At what pressure does the volume per atom of In2Se2S (P3m1) reach 22.30 Å³ within 0.10 Å³? Runs with r2SCAN+D4 in VASP 6.6.1 settle this. Calculations are available only at 0, 1.5, 3 and 6 GPa, so the answer must be chosen from these settings.

Starting at 0 GPa gives 24.95 Å³. It is known that pressure lowers the volume per atom. The present value is too high, so the search moves to 3 GPa and obtains 23.27 Å³.

A straight line through the last two runs reaches the target near 4.7 GPa. The nearest available setting, 6 GPa, gives 22.26 Å³. With this result inside the tolerance, the search stops.